# Identifying a crystal with a given mean nearest-neighbour distance among crystals that contain tantalum

Which of the 11 crystals that contain tantalum has a mean nearest-neighbour distance of 2.7672 Å, within 0.0300 Å? To answer this, candidates were calculated one after another with r2SCAN in the unnamed plane-wave code.

The following table gives the known mean atomic mass of each candidate.

```
candidate  structure  mean atomic mass (u)
TaSb2         I4/mcm                   141
TaNb4C2N3      P-6m2                    62
Ta2AlCu       P4/mmm                   113
TaWMo2N4        Pmm2                    77
ZrTaMoSi6         P2                    60
TaNbP2          Imm2                    84
Ta2NbSiC4       P3m1                    66
Ba2TaFeO6      Fm-3m                    61
TaWMoP3        P-6m2                    92
TaMoC2         P-3m1                    75
LuScTa2O8      I-4m2                    59
```

Among crystals that contain tantalum, earlier results show that a higher mean atomic mass generally goes with a larger mean nearest-neighbour distance. This trend guided the choice of candidates. The initial candidate was TaNb4C2N3, whose mean nearest-neighbour distance came out at 2.2240 Å. Since the value was too low, TaWMoP3 was calculated next, its mean atomic mass of 92 u being higher. The result was 2.4706 Å. To raise the value, a candidate with a higher mean atomic mass was selected. Ta2AlCu, with 113 u, gave 2.7612 Å. As the value lies within the tolerance, this is the crystal sought, found after three runs.